This entry seeks a crystal with a maximum atomic spin moment of 1.019 μB, within 0.100 μB, among 11 sheets that contain tellurium. Each candidate is calculated in turn with PBE, using VASP 6.6.1. Values of the mean nearest-neighbour distance from earlier calculations are given for each candidate in the table below.

| candidate | mean nearest-neighbour distance (Å) |
|---|---|
| ReWMo2Te8 | 2.714 |
| NiBi2Te2S2 | 2.774 |
| MnInBiTe4 | 2.941 |
| MnAlGaTe4 | 2.677 |
| CoNiTeSe | 2.387 |
| PtMoTe4 | 2.695 |
| MnAlBiTe4 | 2.886 |
| MnTe | 2.564 |
| MnGaBiTe4 | 2.869 |
| CrGeTe3 | 2.615 |
| MnBi2Te2S2 | 2.831 |

The choice is guided by earlier results for sheets that contain tellurium, in which a larger mean nearest-neighbour distance is mostly accompanied by a larger maximum atomic spin moment.

1. The first calculation, for PtMoTe4, yields 0.614 μB.
2. The result falls short of the target. The next candidate is therefore ReWMo2Te8, whose mean nearest-neighbour distance is larger at 2.714 Å, and it yields 0.343 μB.
3. The value for ReWMo2Te8 departs from the target rather than approaching it, so the mean nearest-neighbour distance is only a partial guide. With the result below the target, NiBi2Te2S2 follows, having a mean nearest-neighbour distance of 2.774 Å, which is larger. Its result is 1.065 μB.

The result falls within the tolerance of the target, so this is the crystal being sought.